This exercise finds the biaxial strain in the (001) plane giving SnO2 (Pbcn) a minimum direct gap of 2.691 eV, within 0.020 eV. All runs are TASK calculations in GPAW 26.7.0. All structures had been relaxed beforehand with r2SCAN. The calculations can be set up for the following settings and no others: 0, +0.8, +1.6 and +2.4 %.

Starting at 0 % gives 3.018 eV.

The first result, taken at an end of the range, was too high. This leaves only one direction open. Running with +0.8 % gives 2.914 eV.

From the last two runs, a linear estimate gives roughly +2.52 %. The nearest setting is +2.4 %, with a result of 2.680 eV.

This meets the target of 2.691 eV within the tolerance, and the search stops.

Below, the runs described above are listed in the order they were made.

```
strain (%)	minimum direct gap (eV)
0	3.018
0.8	2.914
2.4	2.680
```